Calculations with Tersoff in LAMMPS 22 Jul 2025 were run to find the strain along [0001] under uniaxial stress that brought the maximum zone-centre phonon frequency without LO shift of SiGe (wurtzite) to 455 cm⁻¹ within 1 cm⁻¹. Runs were restricted to -3.6, -2.4, -1.2 and 0 %.

A first calculation at 0 % returned 447 cm⁻¹. The initial setting was at one end of the range, and the result was too low. All remaining candidates lay on one side of it. The next run used −2.4 % and gave 463 cm⁻¹.

By linear estimate from the two latest runs, the target lay near −1.2 %. The next run used −1.2 % and gave 455 cm⁻¹. That value lay within the tolerance, and the search was closed.

A complete log of the runs, in order of execution, follows.

```
strain (%)  max. phonon at Γ, no LO shift (cm⁻¹)
0                                            447
−2.4                                         463
−1.2                                         455
```